The target is a mean nearest-neighbour distance of 2.6059 Å ± 0.0010 Å for Sc2GeTe2S2 (single layer). The biaxial strain in its plane is varied, and each setting is evaluated with LDA in GPAW. The runs are restricted to the settings -1, 0, +1 and +2 %.

The search was started at +1 %, where a value of 2.6252 Å was obtained.

Because stretching a crystal usually moves its atoms apart, a result that is too high indicates on which side the next setting lies. −1 % was therefore run, giving 2.6066 Å. With this result inside the tolerance, the search was concluded after two runs.